Out of 13 tantalum-doped crystals, the aim was to find one with a change in volume per atom of 0.79 %, allowing 0.10 %. Candidates were calculated one after another with r2SCAN in the unnamed code.

The table below lists the distance to the site's neighbours of each candidate, taken from earlier calculations.

| candidate | crystal structure | defect | mean distance to neighbours (Å) |
|---|---|---|---|
| PaN | rock salt | Ta-doped, cell of 54 atoms | 2.28 |
| Pa | fcc | Ta-doped, cell of 27 atoms | 3.24 |
| SrHfO3 | Pnma | Ta-doped, cell of 40 atoms | 2.03 |
| TiAlCu2 | Heusler | Ta-doped, cell of 32 atoms | 2.62 |
| ReO3 | P6_322 | Ta-doped, +1.5% biaxial strain in the (0001) plane, cell of 24 atoms | 1.98 |
| ZrCoF6 | Fm-3m | Ta-doped, cell of 32 atoms | 1.91 |
| Ge2SnO6 | C2 | Ta-doped, cell of 36 atoms | 1.85 |
| KNbO3 | R3m | Ta-doped, cell of 45 atoms | 2.01 |
| Ti4Co4SbAs3 | P-43m | Ta-doped, cell of 24 atoms | 2.45 |
| InSb | zinc blende | Ta-doped, cell of 32 atoms | 2.74 |
| Sr2TiO4 | I4/mmm | Ta-doped, cell of 63 atoms | 1.97 |
| ZrNi2Si2 | I4/mmm | Ta-doped, cell of 25 atoms | 2.95 |
| VIr | P4/mmm | Ta-doped, cell of 32 atoms | 2.76 |

For tantalum-doped crystals, earlier results indicated that a larger distance to the site's neighbours mostly went with a smaller change in volume per atom. We used this to choose among the candidates. A first run was made for Ta-doped TiAlCu2, giving 0.45 %. The value lay below the target, so the search moved to a smaller distance to the site's neighbours. For Ta-doped Ti4Co4SbAs3, with 2.45 Å, the calculation gave 0.73 %. This crystal met the target within the tolerance, and the search ended after two runs.